### A target density sought across crystals that contain copper

The question considered is which of 13 crystals that contain copper reaches a density of 4.8 g/cm³, with a tolerance of 0.2 g/cm³. The density is computed candidate by candidate, with PBEsol in the unnamed plane-wave code.

Listed below is the mean atomic mass of each candidate, which is known beforehand.

| candidate | structure | mean atomic mass (u) |
|---|---|---|
| Cu2AgSn3 | R-3c | 98.5 |
| ZnCu3O4 | Pmmm | 40.0 |
| Al3CoCu | P3m1 | 40.7 |
| Li4In2CoCu | R3m | 47.5 |
| CuSiO3 | Imm2 | 27.9 |
| CuW | P4/mmm | 123.7 |
| Ti3Cu2W | P4/mmm | 75.8 |
| LaCuAuGe2 | I-4m2 | 108.9 |
| TaAl6Cu | P4/mmm | 50.8 |
| CdCu2SiSe4 | Aem2 | 72.9 |
| Ga2CuPSeS | C222_1 | 57.5 |
| TiCu | R-3m | 55.7 |
| GaCuSeS | Cc | 61.1 |

In earlier results for crystals that contain copper, the density was mostly higher when the mean atomic mass was higher. This tendency is used to select among the candidates.

The first calculation, for TaAl6Cu, yields 5.5 g/cm³. To bring the result down, a crystal with a lower mean atomic mass is chosen, namely Al3CoCu at 40.7 u, and it yields 4.9 g/cm³. This crystal is the one that was sought, and the search ends here.